# Shear modulus of crystals that contain niobium and selection of a candidate

For 12 crystals that contain niobium, the task is to find one whose shear modulus equals 113 GPa within 4 GPa, by calculating the shear modulus of single candidates in UPET with PET-OMat-S. Earlier calculations provide the formation energy for every candidate, as shown below.

```json
[
  {"candidate": "NbAl2Co8W", "structure": "P3m1", "formation energy (eV/atom)": -0.16},
  {"candidate": "TaNbCo4", "structure": "P-6m2", "formation energy (eV/atom)": -0.18},
  {"candidate": "TiNbMo2", "structure": "Imm2", "formation energy (eV/atom)": -0.11},
  {"candidate": "TaNb4N5", "structure": "R-3m", "formation energy (eV/atom)": -0.91},
  {"candidate": "TaNb2AsP2", "structure": "Cm", "formation energy (eV/atom)": -0.84},
  {"candidate": "Nb2MoSi6", "structure": "Immm", "formation energy (eV/atom)": -0.45},
  {"candidate": "TaNbCr2N2", "structure": "P4mm", "formation energy (eV/atom)": -0.73},
  {"candidate": "Nb6BiSb", "structure": "Pm-3", "formation energy (eV/atom)": -0.10},
  {"candidate": "HfTaNbC3", "structure": "Imm2", "formation energy (eV/atom)": -0.75},
  {"candidate": "Ta2Nb3P5", "structure": "P-6m2", "formation energy (eV/atom)": -0.96},
  {"candidate": "Nb3Ge", "structure": "Pm-3n", "formation energy (eV/atom)": -0.29},
  {"candidate": "TiNb2CoCu6", "structure": "P4mm", "formation energy (eV/atom)": 0.02}
]
```

For crystals that contain niobium, earlier results indicate that the shear modulus is mostly lower where the formation energy is higher. The candidates are chosen on this basis. A first calculation for TiNb2CoCu6 gave a shear modulus of 33 GPa. To bring the value up, the next pick had a lower formation energy. It was HfTaNbC3, whose formation energy was -0.75 eV/atom, and the result was 180 GPa. A linear estimate from the last two points places the target near a formation energy of -0.40 eV/atom. The closest remaining candidate is Nb2MoSi6, at -0.45 eV/atom, which yielded 131 GPa. Joining the last two results by a straight line, the target corresponds to a formation energy of approximately -0.34 eV/atom. The calculation for Nb3Ge, the nearest remaining candidate at -0.29 eV/atom, gave 63 GPa. The search was ended without a match. On the basis of the results so far and the rule that guided the search, the wanted crystal is expected to have a formation energy between -0.45 eV/atom and -0.29 eV/atom, but none of the untried candidates falls in that range. The closest result was obtained for Nb2MoSi6, at 131 GPa.